**A target volume per atom among crystals of space group R32 that contain tin**

The aim was to find, among 11 crystals of space group R32 that contain tin, one whose volume per atom is 18.908 Å³ to within 0.100 Å³, calculating candidates one after another with SevenNet-l3i5 in SevenNet. The table gives the known mean atomic mass of every candidate.

```json
[
  {"candidate": "BaLaSn2O6", "mean atomic mass (u)": 61.0},
  {"candidate": "CaLaSn2O6", "mean atomic mass (u)": 51.2},
  {"candidate": "Hf3Mo3Sn2", "mean atomic mass (u)": 132.6},
  {"candidate": "LaSn2PbO6", "mean atomic mass (u)": 68.0},
  {"candidate": "CdSnO3", "mean atomic mass (u)": 55.8},
  {"candidate": "BaSc2SnO6", "mean atomic mass (u)": 44.2},
  {"candidate": "SrLaSn2O6", "mean atomic mass (u)": 56.0},
  {"candidate": "SrTi2SnO6", "mean atomic mass (u)": 39.8},
  {"candidate": "MnSnO3", "mean atomic mass (u)": 44.3},
  {"candidate": "CuSnO3", "mean atomic mass (u)": 46.1},
  {"candidate": "ZnSnO3", "mean atomic mass (u)": 46.4}
]
```

In earlier results for crystals of space group R32 that contain tin, the volume per atom was mostly larger where the mean atomic mass was higher. The search uses this as a guide.

1. We started with LaSn2PbO6, which gives 14.622 Å³.
2. As this falls short of the target, we moved to Hf3Mo3Sn2, a crystal with a higher mean atomic mass (132.6 u), which gives 18.913 Å³.

That is close enough to the target, 18.908 Å³, and the search ends with this crystal after two runs.